To find the strain along [100] under uniaxial stress that gives Mn3Fe4Co (C2/m) a volume per atom of 10.77 Å³ within 0.01 Å³, I ran PBEsol calculations in Quantum ESPRESSO. Runs are possible only at -2, -1, 0 and +1 %.

The first run, at 0 %, gives 10.84 Å³. The value so far is too high. Since stretching a crystal usually gives it more volume, the next run was -2 %, which gave 10.77 Å³. This meets the target of 10.77 Å³ within the tolerance, and the search stops after two runs.